Adjusting the biaxial strain in the (100) plane to set the volume per atom of Ni2WMo (Pmm2)

Using LAK in VASP, we seek the biaxial strain in the (100) plane for which the volume per atom of Ni2WMo (Pmm2) comes to 13.610 Å³, allowing a tolerance of 0.020 Å³. Runs were possible at -0.8, 0, +0.8 and +1.6 % and at no other settings, which limits the question to these points.

At 0 %, the initial run gives 13.477 Å³. The value so far was too low. Because stretching a crystal usually gives it more volume, the next run used +1.6 %, which gave 13.775 Å³. A linear estimate from the last two runs points to about +0.71 %, so we run at +0.8 %, the closest available setting, and obtain 13.618 Å³. The value is therefore acceptable, and the search concludes after three runs in total.